Task: find which of 10 crystals of space group I-4 that contain arsenic has an effective hole mass of 0.202 mₑ, within 0.006 mₑ. Effective hole mass is calculated one candidate at a time with r2SCAN in VASP.

Earlier calculations provide the following band gaps for the candidates.

```
candidate    band gap (eV)
ZnBeSn2As4             0.8
Ga4InAs5               0.7
Be2SiSnAs4             1.0
Be2GeSnAs4             0.9
Mg2SiGeAs4             1.5
GaInCdSiAs4            0.7
MgZnSi2As4             1.5
Cd2SiGeAs4             0.6
MgCdSi2As4             1.6
MgHgGe2As4             0.3
```

Among crystals of space group I-4 that contain arsenic, a larger band gap has mostly gone with a larger effective hole mass in earlier results. The search uses this to choose candidates. ZnBeSn2As4 is calculated first and gives 0.127 mₑ. The value is too low. Mg2SiGeAs4, whose band gap is larger at 1.5 eV, gives 0.248 mₑ. The result is above target. Next is Be2SiSnAs4, with a smaller band gap of 1.0 eV, giving 0.203 mₑ. This is close enough to 0.202 mₑ. The crystal sought has been found after three runs.